The strain along [0001] under uniaxial stress is varied until the mean nearest-neighbour distance of SiC (R3m), calculated with MACE-MPA-0 in MACE 0.3.16, lies within 0.0005 Å of 1.8994 Å. Calculations are available only at -0.75, 0, +0.75 and +1.5 %.

A first run at −0.75 % yields 1.8928 Å. The value so far is too low. Since stretching a crystal usually moves its atoms apart, the next setting is +0.75 %, which gives 1.9013 Å. The runs at −0.75 % and +0.75 % lie on either side of the target. At 0 %, between them, the value is 1.8996 Å. That is close enough to 1.8994 Å. The search needed three runs in all.